The search concerns 15 crystals that contain molybdenum. The aim is to find one with a density of 12.6 g/cm³ ± 0.3 g/cm³, calculating the candidates one at a time with MACE-MPA-0 in MACE 0.3.16.

Listed below is the mean atomic mass, already available, for each candidate.

| candidate | structure | mean atomic mass (u) |
|---|---|---|
| TiCo4Mo | R-3m | 63 |
| ReMoB2 | I4_1md | 76 |
| TaWMo3 | Cm | 131 |
| AuMo | CsCl type | 146 |
| TiIr3Ru3Mo | P4mm | 128 |
| CeMoSi | P4/nmm | 88 |
| W2MoSi6 | I4/mmm | 70 |
| Au6Pt6WMo3 | I4mm | 176 |
| MoAs | I4_1md | 85 |
| WMoO6 | Fm-3m | 47 |
| TiMo3C3N | P3m1 | 48 |
| TaNbMnMo3 | R3m | 103 |
| Co7W3Mo3 | R3m | 96 |
| WMo | Ama2 | 140 |
| Cr7Mo6 | R-3m | 72 |

In earlier results for crystals that contain molybdenum, the mean atomic mass and the density mostly rise together: a higher mean atomic mass comes with a higher density. The search uses this. The first candidate is Au6Pt6WMo3. Its density comes out as 17.5 g/cm³. This is too high, so a crystal with a lower mean atomic mass is next: TiIr3Ru3Mo, with 128 u. It gives 14.6 g/cm³. A linear estimate places the target at a mean atomic mass of about 95 u. Among those not yet calculated, Co7W3Mo3 comes closest with 96 u. It yields 12.7 g/cm³. The target was 12.6 g/cm³. This crystal meets it within the tolerance, so the search stops here.